# Reaching a set Fermi velocity in PdTe2 (CdI2 type) by adjusting the biaxial strain in the (0001) plane

At which biaxial strain in the (0001) plane does the Fermi velocity of PdTe2 (CdI2 type) come to 6.51 ×10⁵ m/s, within 0.02 ×10⁵ m/s? Calculations with PBEsol in VASP answer this. No values are stored for settings other than 0, +1, +2 and +3 %.

First, at 0 %: 6.69 ×10⁵ m/s.

Starting from an end of the range produced a value that was too high, so all remaining candidates lie on one side. Next in line is +1 %, with a result of 6.57 ×10⁵ m/s.

That step moved in the right direction without reaching the target. A run at +2 %, further on, gives 6.46 ×10⁵ m/s.

Neither +1 % nor +2 % gives a result within the tolerance, even though these neighbouring settings enclose the target of 6.51 ×10⁵ m/s. The better of the two is +2 %, at 6.46 ×10⁵ m/s. A linear estimate between them puts the target at about +1.5 %.

The table below lists every run described above, in the order in which they were made.

| strain (%) | mean Fermi velocity (×10⁵ m/s) |
|---|---|
| 0 | 6.69 |
| 1 | 6.57 |
| 2 | 6.46 |